Among 9 crystals that contain indium, which one reaches a band gap of 2.82 eV within 0.10 eV? The band gap is calculated for a single candidate at a time, using r2SCAN in the unnamed code. We took the crystal structures as relaxed beforehand with PBE. The mean atomic mass needs no new calculation. The values for all candidates are these:

```
candidate	structure	mean atomic mass (u)
GaInN2	R3m	53.1
AlInP2	R3m	50.9
AlGa2InO6	Cm	37.7
In2CuAu6Pd	P3m1	158.1
GdSc2InO6	P-3m1	45.8
Al3Ga4InAs8	P3m1	67.1
In2Tl2CdAs4Se	R3m	112.9
InAuS3	C2/c	81.6
AlInAsP	R3m	61.9
```

Earlier results for crystals that contain indium show that those with a higher mean atomic mass mostly have a smaller band gap, and we use this to guide the choice. Starting with AlInAsP, we get 1.53 eV. The value is too low. AlGa2InO6 has a lower mean atomic mass, namely 37.7 u, so it comes next, giving 2.78 eV. This crystal meets the target of 2.82 eV within the tolerance, which ends the search after two runs.